**Search over biaxial strain in the (001) plane for a target band gap of SiGeO4 (Cmmm)**

Using GPAW 26.7.0 with GLLB-SC, I looked for the biaxial strain in the (001) plane at which the band gap of SiGeO4 (Cmmm) came to 5.160 eV, allowing a deviation of 0.020 eV. All structures had been relaxed with PBEsol first, and the calculations here were done on those. The calculations could only be run at 0, +0.8, +1.6 and +2.4 %.

The starting point was 0 %, and the run there gave 5.372 eV. The result from the first run, made at an end setting, was too high. Because no setting existed past that end, the search could only continue in one direction, and +1.6 % gave 5.157 eV. The result was within the tolerance, which ended the search after two runs.